### Exercise: finding a target minimum direct gap among crystals of two elements

The task is to find, among 12 crystals of two elements, one with a minimum direct gap of 9.152 eV within 0.200 eV. Candidates are calculated one after another using r2SCAN in Quantum ESPRESSO. The geometries come from an earlier relaxation with LDA.

The table below lists the mean atomic mass of each candidate, which is already known.

| candidate | structure | mean atomic mass (u) |
|---|---|---|
| ZnS | zinc blende | 48.72 |
| MgS | zinc blende | 28.18 |
| Ta2O5 | Cmmm | 63.13 |
| Cu2O | Pn-3m | 47.70 |
| MgO | P6_3/mmc | 20.15 |
| BN | wurtzite | 12.41 |
| MgO | rock salt | 20.15 |
| CsAu | CsCl type | 164.94 |
| WO3 | P-42_1m | 57.96 |
| RbBr | CsCl type | 82.69 |
| MgO | Pm-3n | 20.15 |
| WO3 | ReO3 type | 57.96 |

In earlier results for crystals of two elements, crystals with a higher mean atomic mass have usually had a smaller minimum direct gap. The search makes use of this trend.

The search begins with MgS, for which the result is 4.238 eV.

The result is below the target, so we move to a crystal with a lower mean atomic mass. We choose BN (12.41 u), which gives 9.042 eV.

As this falls within the tolerance, the search ends with this crystal, after two runs in total.